Searching crystals of space group Pmm2 for a chosen longitudinal speed of sound

Among 14 crystals of space group Pmm2, we look for one with a longitudinal speed of sound of 3.96 km/s, within 0.10 km/s. The longitudinal speed of sound is calculated with SevenNet-0 using SevenNet 0.13.0, for one candidate after another. For each candidate we already know the mean atomic mass, as the following table shows.

```json
[
  {"candidate": "In2AsP", "mean atomic mass (u)": 84},
  {"candidate": "YZrHf2", "mean atomic mass (u)": 134},
  {"candidate": "MnNi2Pt", "mean atomic mass (u)": 92},
  {"candidate": "HfTiMo2N4", "mean atomic mass (u)": 59},
  {"candidate": "CoCuAuPt", "mean atomic mass (u)": 129},
  {"candidate": "GaAl3As4", "mean atomic mass (u)": 56},
  {"candidate": "In2CuAg4Pd", "mean atomic mass (u)": 104},
  {"candidate": "MnFeCo2Pt4", "mean atomic mass (u)": 126},
  {"candidate": "KLaHf2O6", "mean atomic mass (u)": 63},
  {"candidate": "KLaZr2O6", "mean atomic mass (u)": 46},
  {"candidate": "Hf3NbO8", "mean atomic mass (u)": 63},
  {"candidate": "KLaTi2O6", "mean atomic mass (u)": 37},
  {"candidate": "GeSn2Pb", "mean atomic mass (u)": 129},
  {"candidate": "BaSrTiPbO6", "mean atomic mass (u)": 58}
]
```

In earlier results for crystals of space group Pmm2, the mean atomic mass and the longitudinal speed of sound have mostly moved in opposite directions, so that a higher mean atomic mass usually means a lower longitudinal speed of sound. We follow this pattern when choosing the next candidate.

Our first choice is Hf3NbO8, and its longitudinal speed of sound turns out to be 4.84 km/s. This is above the target. A higher mean atomic mass should help. In2AsP has a mean atomic mass of 84 u, and its result is 3.98 km/s. That is close enough to 3.96 km/s, and the search ends with this crystal.